Goal: a lattice parameter a of 4.217 Å, to within 0.040 Å. The candidates are 11 crystals with the wurtzite structure. CHGNet 0.3.0 calculations in the chgnet package are run for one at a time. We already have the mean atomic mass for all candidates:

| candidate | mean atomic mass (u) |
|---|---|
| BN | 12 |
| LiBr | 43 |
| CdS | 72 |
| MgS | 28 |
| AlP | 29 |
| ZnO | 41 |
| AlAs | 51 |
| AlN | 20 |
| GaP | 50 |
| AlSb | 74 |
| LiCl | 21 |

Among crystals with the wurtzite structure, a higher mean atomic mass mostly goes with a larger lattice parameter a. Earlier results show this. We use it to pick the next candidate.

We start with AlAs. The result is 4.025 Å. Below target, so the search turns to a higher mean atomic mass. CdS has 72 u and gives 4.185 Å. Close enough. This is the crystal with a result near 4.217 Å, and no more candidates are needed.